For Y2ScGaN4 (R-3m), the strain along [1-100] under uniaxial stress yielding a volume per atom of 12.37 Å³ to within 0.01 Å³ is sought. PBEsol calculations with CP2K 2026.2 are used for this purpose. Calculations were restricted to -4.5, -3, -1.5 and 0 %.

A value of 12.28 Å³ results from the initial calculation at −3 %. −1.5 % was tried next, because the value so far was too low and stretching a crystal usually gives it more volume. It gave 12.31 Å³. The last step went in the right direction but not far enough, so 0 % is tried next, giving 12.37 Å³. With this value, the target of 12.37 Å³ is reached within the tolerance after three runs, and the search was stopped.